Target: a quasiparticle mass enhancement of 2.08, with a tolerance of 0.02. Candidates: 11 crystals that contain niobium. Each is calculated in turn with PBEsol+DMFT in w2dynamics 1.1.5 on the bands of Quantum ESPRESSO 7.5. Structural relaxation was done beforehand, with r2SCAN. DMFT describes the paramagnet at 600 K.

Earlier calculations give the following values of maximum lasting d-shell moment for the candidates:

```
candidate,max. lasting moment of a d shell (μB)
HfNbIr6 (Fm-3m),0.00
NbSe (WC type),0.15
ZrNbN2 (P-6m2),0.05
NbAlCo2 (Heusler),0.57
NbAl5Rh4 (P4/mmm),0.08
ZrHf2NbN4 (P4/mmm),0.13
Nb6CN2 (P-31m),0.05
BaSrHfNbO6 (F-43m),0.37
NbPt2Mo5 (P-4m2),0.17
Nb4N3 (I4/mmm),0.09
Nb6AlSb (Pm-3),0.17
```

The choice is guided by earlier results for crystals that contain niobium, where a larger maximum lasting d-shell moment mostly went along with a larger quasiparticle mass enhancement.

First up is BaSrHfNbO6, which gives 1.40.

Because the result is too low, NbAlCo2 is calculated next. Its maximum lasting d-shell moment of 0.57 μB is larger, and it yields 2.07.

This is the crystal we were looking for, so the search ends here.